**Tuning the minimum direct gap of NaF (rock salt) by strain along [111] under uniaxial stress**

The aim was to find the strain along [111] under uniaxial stress that brings the minimum direct gap of NaF (rock salt) to 6.400 eV, within 0.004 eV. I calculated it with PBE+D3 in CP2K 2026.2. Only the settings -1, 0, +1 and +2 % are open to calculation here.

The first run, at +2 %, gives 6.356 eV.

At the extreme setting used first, the result was too low. I therefore turned to the remaining side and ran +1 %, which gives 6.400 eV. I accepted this value, since it lies within the tolerance, and made no further runs.